Which of 10 crystals of three elements has a mean nearest-neighbour distance of 2.116 Å, within 0.030 Å? We calculate the mean nearest-neighbour distance one candidate at a time with r2SCAN in VASP 6.6.1. The mean atomic mass is already known for every candidate and is listed in the table below.

```
candidate,structure,mean atomic mass (u)
KSbO3,R-3,42
K5AgS3,P-62m,44
TaW3Si8,Immm,80
GaB2As3,P3m1,53
Ti2SiGe3,C222_1,57
VCuO4,Imma,30
CaZn3F8,Pm-3m,32
NiCuRu,Imm2,74
BaSO4,Cmcm,39
Mg2SiO4,P-3m1,20
```

Earlier results for crystals of three elements show that those with a higher mean atomic mass mostly have a larger mean nearest-neighbour distance, and this guided the choice of candidates. We begin with Mg2SiO4, which gives 1.767 Å. The result is below the target, so BaSO4, with a higher mean atomic mass of 39 u, is calculated next and gives 1.682 Å. The result for BaSO4 runs against the rule of thumb and away from the target, indicating that the mean atomic mass does not fully determine it. The search proceeds. With the result too low, the search moves to Ti2SiGe3, whose mean atomic mass of 57 u is higher, and obtains 2.583 Å. From the last two results, a linear estimate suggests a mean atomic mass of about 48 u. Among the remaining crystals, K5AgS3 (44 u) lies nearest and gives 2.883 Å. With K5AgS3, the result moves away from the target despite the rule of thumb, so the mean atomic mass is not the only factor. The search goes on. To bring the result down, we choose a crystal with a lower mean atomic mass, KSbO3 at 42 u, which gives 2.118 Å. The search thus ends with this crystal as the one that was sought.